**Screening crystals with the antifluorite structure for a chosen band gap**

Which of 8 crystals with the antifluorite structure has a band gap of 2.0 eV, within 0.1 eV? We answer this one candidate at a time. Each calculation uses PBE in PySCF. A separate relaxation with PBEsol gave the crystal structures.

The following table shows the mean atomic mass for each candidate. These values are known in advance.

| candidate | mean atomic mass (u) |
|---|---|
| Al2Au | 84 |
| Sn2Pb | 148 |
| Na2S | 26 |
| Cd2Pt | 140 |
| K2S | 37 |
| Rb2S | 68 |
| Li2O | 10 |
| Li2S | 15 |

Among crystals with the antifluorite structure, a higher mean atomic mass mostly goes with a smaller band gap. Earlier results show this. We use it to pick the next candidate.

We start with Li2S. The result is 3.7 eV.

The value is too high. We choose Rb2S, whose mean atomic mass is higher, at 68 u. It returns 2.2 eV.

The last two results define a straight line. It reaches the target at a mean atomic mass of roughly 75 u. The nearest candidate left is Al2Au, at 84 u, which gives 0.0 eV.

Final step: no candidate qualifies. The results so far call for a mean atomic mass between 68 u and 84 u. The search rule points to the same range. None of the candidates not yet tried lies there. Of all three runs, the closest result was 2.2 eV, for Rb2S.